We search for the strain along [0001] under uniaxial stress at which the mean nearest-neighbour distance of Zn2SeS (P3m1) equals 2.383 Å within 0.001 Å, using PBE in Quantum ESPRESSO 7.5. Runs can only be done at -2.25, -1.5, -0.75 and 0 %. Nothing in between is available.

We start at -2.25 % and obtain 2.375 Å. So far the result is too low. It is known that stretching a crystal usually moves its atoms apart. This points to -1.5 % as the next setting, and it gives 2.379 Å. Joining the last two results by a straight line gives about -0.75 % for the target. At -0.75 %, the nearest setting, the result is 2.383 Å. The target of 2.383 Å is met within the tolerance, and the search finishes after three runs.